This section locates, by PBE calculations in the unnamed plane-wave code, the share of Zn replaced by Cd for which the volume per atom of ZnO (zinc blende) equals 15.19 Å³ within 0.20 Å³. Calculations are available only at 0, 25, 50, 75 and 100 %.

The calculation at 50 %, the starting point, gives 14.43 Å³. This is below the target, and a single run does not show which way to move, so a second run is made at 75 %. It gives 15.62 Å³. The search ends unsuccessfully: 50 % and 75 % are neighbours whose results enclose 15.19 Å³, yet both miss the tolerance. Interpolating linearly gives about 66 %. Of the two, 75 % is closer, at 15.62 Å³.